Using r2SCAN in VASP, we seek the pressure for which the melting point of MoSi2 (I4/mmm) comes to 2420.0 K, allowing a tolerance of 30.0 K. A machine-learned potential gave a first melting point, which was then corrected to r2SCAN. Runs were possible at 0, 4, 8 and 12 GPa and at no other settings, which limits the question to these points.

The first run, at 12 GPa, gives 2755.9 K.

With the first run at a limit of the range and its value too high, the search could move in one direction only. It turned next to 4 GPa, and the result was 2438.3 K. The value is therefore acceptable, and the search concludes after two runs in total.